For MoN (NiAs type) we ask which share of Mo replaced by Nb gives a density of states near the Fermi level of 0.448 states/eV per atom within 0.008 states/eV per atom. The answer comes from a series of LDA calculations carried out in SIESTA. The structures used here had already been relaxed with another method, r2SCAN. We can only run the calculation at the following settings: 0, 33.3, 50, 83.3 and 100 %.

At 0 %, the starting point, the result is 0.489 states/eV per atom. The first run used a setting at one end of the range, and its value came out too high. That leaves only settings on one side, so the next run uses 50 %, which gives 0.426 states/eV per atom.

Drawing a straight line through the last two points, we expect the target at about 33 %. At 33.3 %, the nearest setting we can use, the result is 0.450 states/eV per atom. Since this lies within the tolerance, we stop here.